Which of 9 crystals that contain sulfur has a band gap of 3.5 eV, within 0.1 eV? The band gap is calculated for one candidate at a time, with B3LYP in Quantum ESPRESSO. The crystal structures had been relaxed with PBEsol before these calculations. For all candidates, the mean atomic mass is known in advance:

| candidate | mean atomic mass (u) |
|---|---|
| Mg2CdS3 (Cmc2_1) | 42.9 |
| Na2ZnS2 (Ibam) | 35.1 |
| BaCa3S4 (Pm-3m) | 48.2 |
| CsLaS2 (R-3m) | 84.0 |
| CaS (rock salt) | 36.1 |
| Na2S (antifluorite) | 26.0 |
| KLaS2 (R-3m) | 60.5 |
| MgS (wurtzite) | 28.2 |
| CdS (wurtzite) | 72.2 |

Among crystals that contain sulfur, a higher mean atomic mass has mostly been found together with a smaller band gap in earlier results. The search makes use of this.

For Na2ZnS2, taken first, the result is 4.0 eV.

Since the value lies above the target, BaCa3S4 follows, with its higher mean atomic mass of 48.2 u. It yields 3.5 eV.

This crystal is therefore the one that was sought, and the search ends here.